Objective: identify which of 10 crystals of four elements has a minimum direct gap of 3.172 eV, within 0.100 eV. The minimum direct gap is calculated for one candidate at a time with PBEsol in Quantum ESPRESSO. The geometries are those obtained from an earlier relaxation with rev-vdW-DF2.

The following table gives the mean atomic mass of every candidate, which is available in advance.

| candidate | structure | mean atomic mass (u) |
|---|---|---|
| AlGa2BN4 | P-6m2 | 29.2 |
| WSiGe2O8 | P3 | 40.4 |
| WMoTe2Se2 | P3m1 | 115.5 |
| GaGe2SbS5 | P3m1 | 55.2 |
| Mg2CdPbO4 | P4mm | 54.0 |
| CdPbSeS | P6_3mc | 107.7 |
| Sn4TeSeS2 | Pm | 93.2 |
| GeSb2Te2Se2 | R3m | 104.2 |
| MgCdPb2O4 | P4mm | 76.9 |
| BeCdH2F2 | Cmmm | 26.9 |

In earlier results for crystals of four elements, crystals with a higher mean atomic mass mostly had a smaller minimum direct gap, and this is used to direct the search.

Candidate 1: AlGa2BN4. Calculated minimum direct gap: 1.493 eV. Below target. Selecting a lower mean atomic mass: BeCdH2F2, mean atomic mass 26.9 u, result 3.095 eV. The result agrees with the target of 3.172 eV within the tolerance. This crystal is therefore the one sought, found after two runs.